This section follows a search for the pressure that gives TiS2 (R-3m) a mean nearest-neighbour distance of 2.4156 Å, within 0.0010 Å, the mean nearest-neighbour distance being calculated with r2SCAN+D3(BJ) in VASP. The calculations, however, can be carried out only at the settings 0, 1, 2, 3 and 4 GPa, and the answer must therefore be sought among these values.

We begin at 3 GPa, where the calculation gives 2.3975 Å. It is known that pressure usually brings the atoms closer together. With the current value too low, this fixes the side on which the search must continue, and the run with 2 GPa returned 2.4032 Å. On a linear estimate based on the last two runs the target lies at roughly −0.2 GPa. Of the settings available, 0 GPa comes closest, and there the result is 2.4156 Å. The result falls within the tolerance of the target, and the search is complete after three runs.

Taken together, the runs form the sequence set out in the following table.

| pressure (GPa) | mean nearest-neighbour distance (Å) |
|---|---|
| 3 | 2.3975 |
| 2 | 2.4032 |
| 0 | 2.4156 |